### Which biaxial strain in the (001) plane brings ScPO4 (I-4) to the wanted minimum direct gap?

We look for the biaxial strain in the (001) plane at which the minimum direct gap of ScPO4 (I-4) reaches 4.970 eV, within 0.010 eV, and answer this with PBE calculations in the unnamed code. At present the workflow accepts just the settings 0, +0.8, +1.6 and +2.4 %.

The first run, at +0.8 %, gives 5.147 eV. We are above the target, but one result cannot show the direction. A second run at +2.4 % gives 4.964 eV. The value is close enough to 4.970 eV, so no further runs follow.